In this exercise, the maximum zone-centre phonon frequency without LO shift of 9 crystals of space group Fm-3m is calculated one at a time with r2SCAN in the unnamed code until one comes within 20.00 cm⁻¹ of 713.33 cm⁻¹.

From earlier calculations, the bulk modulus is already known for each candidate:

```
candidate	bulk modulus (GPa)
Ba2TaAlO6	178.10
Ca6SiBiN2	60.95
Cu6PtAs	162.09
SrSn2PbO6	168.90
Sr2MgBiO6	118.58
Zn6SnO8	158.85
Cs2NaMoF6	41.91
KLaTi2O6	196.70
Sr2ZrPbO6	149.70
```

The choice is guided by earlier results for crystals of space group Fm-3m, where a higher maximum zone-centre phonon frequency without LO shift is mostly found together with a higher bulk modulus.

The first candidate is Cs2NaMoF6, with a maximum zone-centre phonon frequency without LO shift of 504.90 cm⁻¹. That is too low, so the next candidate should have a higher bulk modulus: Sr2MgBiO6, with 118.58 GPa. It gives 718.75 cm⁻¹. The search among the candidates therefore ends with this crystal, whose result lies within the tolerance.